Using VASP with r2SCAN, we search for the biaxial strain in the (0001) plane at which TiNiO3 (R3c) has an in-plane stress of −3.1 GPa, to within 0.7 GPa. Runs can be done at -2, -1, +1 and +2 %, but not at any setting in between or beyond.

At +2 %, the first result is 6.7 GPa. Physics helps here: more stretching needs more tensile stress. As the current value is too high, we move to +1 %. The result is 3.4 GPa.

A straight line through the last two runs reaches the target at about −1.0 %. The nearest available setting is −1 %, which gives −3.5 GPa. That falls close enough to −3.1 GPa, and the search is done.